### Finding the biaxial strain in the (001) plane at which K3TeF (Pm-3m) reaches a target strain normal to the plane

This section seeks the biaxial strain in the (001) plane that brings the strain normal to the plane of K3TeF (Pm-3m) to -0.427 %, within 0.100 %. The calculations are done with PBE+D3(BJ) in CP2K. Within this work, runs are possible at -2.4, -1.2, +1.2 and +2.4 % and at no other settings.

At -1.2 %, the first run yields 0.514 %. It is known that a crystal that is stretched in a plane usually gets thinner across it. With the present value too high, the next run therefore uses +1.2 %, which yields -0.491 %. This is within the tolerance, so the search ends here. Interpolating between the runs gives about +1.05 % as the setting for exactly -0.427 %.